# Sifting through crystals of the WC type for a given lattice parameter c

Which of 12 crystals of the WC type has a lattice parameter c of 4.2195 Å, within 0.0700 Å? Calculations with PET-OMat-S in UPET, one candidate at a time, can find out. The mean atomic mass of every candidate is already known and is listed below.

| candidate | mean atomic mass (u) |
|---|---|
| TiS | 40.0 |
| CoRh | 80.9 |
| MnRu | 78.0 |
| TaAl | 104.0 |
| NiAg | 83.3 |
| ErSc | 106.1 |
| CoMo | 77.4 |
| AuIr | 194.6 |
| AgAu | 152.4 |
| CuIr | 127.9 |
| NbN | 53.5 |
| InN | 64.4 |

A useful pattern holds for crystals of the WC type in earlier results: a higher mean atomic mass mostly comes with a larger lattice parameter c.

The search starts with AuIr, which gives 4.8070 Å.

Too high, then. Next is AgAu, whose mean atomic mass of 152.4 u is lower, and it yields 4.7793 Å.

Above the target, then. Next in line is CuIr, chosen for its lower mean atomic mass of 127.9 u, and it gives 4.3587 Å.

A linear estimate aims at a mean atomic mass of about 119.8 u, and ErSc, at 106.1 u, is the nearest candidate remaining. It gives 5.3662 Å.

The result for ErSc moved away from the target, against the rule of thumb, so mean atomic mass is not all that counts. The search goes on. Since the value is above the target, TiS follows, its mean atomic mass of 40.0 u being lower. It returns 3.2007 Å.

The last two points suggest, along a straight line, a mean atomic mass near 71.1 u. Among those left, CoMo is closest at 77.4 u, and its result is 4.1750 Å.

That matches the target of 4.2195 Å, so this crystal is the one sought.